The question is which of 15 crystals that contain barium has a formation energy of -0.494 eV/atom, within 0.100 eV/atom. The formation energy is calculated for one candidate at a time with PBE in VASP 6.6.1. The mean atomic mass, known beforehand for all candidates, is given in the table below.

| candidate | structure | mean atomic mass (u) |
|---|---|---|
| BaSrTi2S6 | P4/mmm | 51.3 |
| BaFe2AsP | I4mm | 71.0 |
| BaNaCuO2 | C2/c | 51.2 |
| Ba3SrIn4O10 | P1 | 62.2 |
| BaCNClO | P2_1/m | 43.0 |
| BaAu4P2 | R-3m | 141.0 |
| Ba4Zr2TiNbO12 | I4/mmm | 53.2 |
| BaAu4Sb2 | R-3m | 167.0 |
| BaCaNb2O6 | Amm2 | 45.9 |
| BaSr2Nb3O9 | P4/mmm | 49.0 |
| Ba2Sr2Si5Sn3 | Cm | 78.9 |
| Ba3Sr3Pb2SO | I-42m | 113.7 |
| BaPd2As2 | C2/m | 100.0 |
| Ba2Al4CoPd4 | Cmce | 78.8 |
| Ba3SrHf4O12 | Im-3m | 70.3 |

Since earlier results for crystals that contain barium show that a higher mean atomic mass mostly comes with a higher formation energy, that relation is used to decide which candidate to try.

The search begins with BaSrTi2S6, for which the formation energy is -1.560 eV/atom.

That is too low, so the next candidate should have a mean atomic mass that is higher: Ba2Sr2Si5Sn3, with 78.9 u. It gives -0.362 eV/atom.

The last two results, joined by a straight line, suggest a mean atomic mass of about 75.9 u. That makes Ba2Al4CoPd4 the next choice, with 78.8 u, and it returns -0.618 eV/atom.

Unfortunately this one ends without a hit. Every result so far, read together with the rule that steered the search, points to a mean atomic mass between 78.8 u and 78.9 u, and none of the candidates we haven't tried yet lies in that range. For the record, Ba2Al4CoPd4 came closest to -0.494 eV/atom with -0.618 eV/atom.